**Finding the thickness of a film with (010) faces that gives Ag2S (Cmcm) the wanted band gap**

This memo tracks a search on Ag2S (Cmcm). The thickness of a film with (010) faces is varied until the band gap is 1.192 eV within 0.050 eV. All runs use PBE in GPAW. The calculations cover 3.7, 7.4, 11.1 and 14.8 Å. No other settings are available.

The first run is at 11.1 Å. It gives 1.381 eV.

Too high. The direction is not yet known. A probe at 3.7 Å gives 2.143 eV.

That step moved away from the target. A run on the other side, at 14.8 Å, gives 1.199 eV.

This is within the tolerance. The search ends after three runs.